**TiAg (P4/nmm): the thickness of a film with (100) faces required for a prescribed density of states near the Fermi level**

Calculations at the r2SCAN level in VASP were used to locate the thickness of a film with (100) faces at which TiAg (P4/nmm) attains a density of states near the Fermi level of 0.978 states/eV per atom, to within 0.030 states/eV per atom. All calculations were carried out on structures that had been relaxed beforehand using PBEsol. Runs can be carried out only at 4.3, 5.7, 7.2 and 8.6 Å, with no intermediate settings.

The search starts at 8.6 Å with a result of 0.750 states/eV per atom. With the first run placed at one end of the range of settings and its result too low, all remaining candidates lie on a single side. Among them, 7.2 Å comes next, and it gives 0.808 states/eV per atom.

The last step went in the right direction but not far enough, so we continued further to 5.7 Å, which gives 0.990 states/eV per atom. The result lies close enough to 0.978 states/eV per atom to fall within the tolerance, and no further runs are needed.